Finding the pressure that gives Hf3SiO8 (P2/m) a chosen mean nearest-neighbour distance

We look for the pressure at which the mean nearest-neighbour distance of Hf3SiO8 (P2/m) reaches 1.9320 Å, within 0.0010 Å, using PBEsol in Quantum ESPRESSO. Any run has to use one of 0, 4, 8 and 12 GPa.

We start at 0 GPa and obtain 1.9493 Å. So far the result is too high. Given that pressure usually brings the atoms closer together, 4 GPa is the natural next step, and it gives 1.9407 Å. Next, a linear estimate: about 8.0 GPa. The nearest available setting is 8 GPa, and it gives 1.9325 Å. That is close enough to the target of 1.9320 Å, and the search stops here.

The following table gives each run in turn, from first to last.

| pressure (GPa) | mean nearest-neighbour distance (Å) |
|---|---|
| 0 | 1.9493 |
| 4 | 1.9407 |
| 8 | 1.9325 |